The task is to find, among 12 crystals of space group P6_3/mmc, one whose formation energy equals -0.35 eV/atom to within 0.08 eV/atom. Candidates are calculated one after another with PBE, using Quantum ESPRESSO 7.5. For each candidate, the mean nearest-neighbour distance is already known from previous calculations:

| candidate | mean nearest-neighbour distance (Å) |
|---|---|
| MoAs | 2.562 |
| Ga3Ge | 2.978 |
| TiMn2 | 2.473 |
| LiAlO2 | 1.807 |
| AlBiO3 | 1.983 |
| MnZn3 | 2.670 |
| InCoNi | 2.532 |
| Li3Bi | 2.764 |
| La3Y | 3.689 |
| Hf2Al3C4 | 2.106 |
| Sc2In | 2.993 |
| NbN | 2.216 |

Previous results for crystals of space group P6_3/mmc reveal that the mean nearest-neighbour distance and the formation energy tend to rise together, those with a larger mean nearest-neighbour distance mostly having a higher formation energy. This helps to narrow the search.

For MoAs, the first crystal examined, the result is -0.19 eV/atom.

The last result lies above the target, which points to a crystal with a smaller mean nearest-neighbour distance. TiMn2, at 2.473 Å, produces -0.30 eV/atom.

With this value close to -0.35 eV/atom, the search has found its crystal after two runs.